Our goal here is a volume per atom of 12.00 Å³ for CoRh (R-3m), within 0.02 Å³. We vary the biaxial strain in the (11-20) plane and calculate each setting with PBEsol in VASP 6.6.1. The runs are limited to -3, -2, -1 and 0 %, and nothing in between.

At 0 %, our first calculation gives 12.15 Å³.

Right now we are too high. Here the physics helps: stretching a crystal usually gives it more volume. That points us to −1 %, which gives 11.99 Å³.

We are within the tolerance now, so we can stop. In total it takes two runs.

We can interpolate between the runs to find where exactly 12.00 Å³ falls: at about −0.94 %.